A search of crystals that contain germanium for a given minimum direct gap

Which of 11 crystals that contain germanium reaches a minimum direct gap of 0.552 eV, within 0.100 eV? Candidates are calculated one after another with r2SCAN in VASP.

The mean nearest-neighbour distance of each candidate is known from earlier calculations and is listed below.

| candidate | mean nearest-neighbour distance (Å) |
|---|---|
| Si5Ge3 (P3m1) | 2.3771 |
| SiGe (wurtzite) | 2.3998 |
| Be2GeSnSb4 (I-4) | 2.5269 |
| GeSnO3 (cubic perovskite) | 2.1713 |
| SiGeO4 (P-6m2) | 1.6314 |
| BaScGeF (P4/nmm) | 2.7032 |
| Mg2GeO4 (P-3m1) | 1.8493 |
| Tl2CdGeTe4 (I-42m) | 2.8871 |
| Ba2ZnGe2O7 (P-42_1m) | 1.9241 |
| Si2GeSn (P-4m2) | 2.4738 |
| HfSiGe2O8 (Pm) | 1.8656 |

Earlier results for crystals that contain germanium show that those with a larger mean nearest-neighbour distance mostly have a smaller minimum direct gap. This guides the choice of the next candidate.

The first candidate is SiGeO4, with a minimum direct gap of 4.955 eV. The result is above target. Next is Be2GeSnSb4, with a larger mean nearest-neighbour distance of 2.5269 Å, giving 0.483 eV. With this result inside the tolerance, this crystal is the answer. The search ends.